We look for the biaxial strain in the (111) plane that brings the volume per atom of SrO (rock salt) to 17.128 Å³, allowing a deviation of 0.020 Å³. The runs are PBEsol calculations carried out in VASP. Here the available settings are -1, -0.5, 0, +0.5 and +1 %, and results exist for no others.

Starting at -0.5 %, the result is 16.806 Å³.

As the value we have is too low, we use the fact that stretching a crystal usually gives it more volume to decide where to go next. This points to 0 %, for which the calculation gives 16.916 Å³.

Taking the last two runs as points on a straight line puts the target at roughly +0.96 %. Running at +1 %, as near to that as the settings allow, gives 17.138 Å³.

Since this lies within the tolerance of the target value, we stop here, having made three runs in total.